### La2YTi3O9 (P-3m1): change in volume per atom against pressure

At which pressure does La2YTi3O9 (P-3m1) have a change in volume per atom of -1.1 %, within 0.1 %? To be answered by PBE calculations in VASP. Runs are available only at 2, 4, 6 and 8 GPa.

Run 1, at 8 GPa: -3.9 %. Result of the first run is below the target. That run already sat at the limit of the range, so the search can only move one way. 6 GPa gives -3.0 %. A line through the last two results gives about 1.8 GPa. Nearest setting is 2 GPa, result -1.1 %. 2 GPa gives -1.1 %, which meets the target of -1.1 %. Three runs in total.